The goal is a work function of 3.555 eV for TiTaNb2C4 (P4mm), with a tolerance of 0.010 eV, and the setting we vary is the thickness of a film with (110) faces. Each run is a PBEsol calculation in the unnamed plane-wave code. The set of possible runs is limited to 4.4, 6.6, 8.8 and 11.1 Å.

Our first setting is 11.1 Å, and it gives 3.746 eV. So the opening run was at the edge of the range, and it gave too high a value. There is no room to go further out, which means every remaining candidate is on one side. We take 8.8 Å next and get 3.687 eV. That went the right way without reaching the target. Going further, to 4.4 Å, gives 3.506 eV. Since the target falls between what we got at 4.4 Å and at 8.8 Å, the next run is at 6.6 Å, in between. That gives 3.553 eV. So the result falls within the tolerance, and the search is finished after four runs.